Goal: a density of 6.0 g/cm³ for HfO2 (P4_2/nmc), within 0.2 g/cm³, by choice of share of Hf replaced by Zr. The runs are done with PBE in VASP. Only the settings 0, 25, 50, 75 and 100 % are available for runs.

At 0 %, the first calculation yields 10.4 g/cm³. The first result, taken at an end of the range, was too high. This leaves only one direction open. Running with 25 % gives 9.2 g/cm³. The last two runs define a line that meets the target near 92 %. Running at 100 %, the nearest setting, gives 5.9 g/cm³. The value is close enough to the target, so the search ends after three runs.